We search for the biaxial strain in the (001) plane that brings the band gap of AgBi2S3Cl (P2_1/m) to 0.625 eV. The tolerance is 0.007 eV. All runs use PBEsol in PySCF 2.15.1. The settings available for runs are -2, -1, 0, +1 and +2 %, and no others.

We start at 0 %. The result is 0.550 eV. The value is below the target. The direction is not yet known, so a second run follows at +1 %. It gives 0.464 eV. A linear estimate from the last two runs points to about -0.9 %. We run at -1 %, the closest setting available. The result is 0.607 eV. That step helped, but not enough. We go on to -2 %. There the value is 0.641 eV. The target of 0.625 eV lies between the results for -2 % and -1 %. Neither result is within the tolerance. The closer one is -2 %, with 0.641 eV. A straight line between the two results reaches the target at about -1.5 %.